We ask at which biaxial strain in the (001) plane the band gap of W3SeS5 (Cm) reaches 0.604 eV, within 0.010 eV, and answer this with calculations using PBE in CP2K 2026.2. All calculations start from structures that PBE+D3(BJ) had already relaxed. Only the settings 0, +1, +2 and +3 % enter the calculations, so the answer must come from among them.

The search starts at 0 %, where the result is 0.861 eV. With the first run at the edge of the range and its value too high, every remaining candidate lies on one side. The search turns to +1 % and obtains 0.843 eV.

The last step helps but does not reach the target. Moving on to +2 % yields 0.792 eV. Still short of the target after a step in the right direction, the search proceeds to +3 % and finds 0.605 eV. This meets the target of 0.604 eV within the tolerance, so no further runs are needed.